## Which pressure sets the lattice parameter c of CaC2 (I4/mmm) to a given value

For CaC2 (I4/mmm), I searched for the pressure that gives a lattice parameter c of 6.33 Å within 0.01 Å, using PBEsol in CP2K. Only 0, 2, 4, 6 and 8 GPa can be run, and nothing in between.

I began at 6 GPa and got 6.23 Å. Current result: too low. Pressure usually shortens the lattice parameters, so the correction points one way, and 2 GPa is the next run. It gives 6.30 Å. A straight line through the last two runs hits the target at about 0.3 GPa. The nearest available setting is 0 GPa, which gives 6.33 Å. That is within the tolerance of the target, so the search stops here after three runs.